### Finding the biaxial strain in the (0001) plane that gives BN (wurtzite) a chosen mean nearest-neighbour distance

For BN (wurtzite), the question is which biaxial strain in the (0001) plane gives a mean nearest-neighbour distance of 1.573 Å within 0.001 Å. It is answered with PBE+D3(BJ) calculations, run in VASP. For this question the available settings are -0.75, 0, +0.75 and +1.5 %. No other values can be computed.

The first run, at 0 %, gives 1.559 Å. It is known that stretching a crystal usually moves its atoms apart. As the value obtained so far is too low, the search moves to +1.5 %, and the result there is 1.573 Å. The result lies within the tolerance, and the search stops here.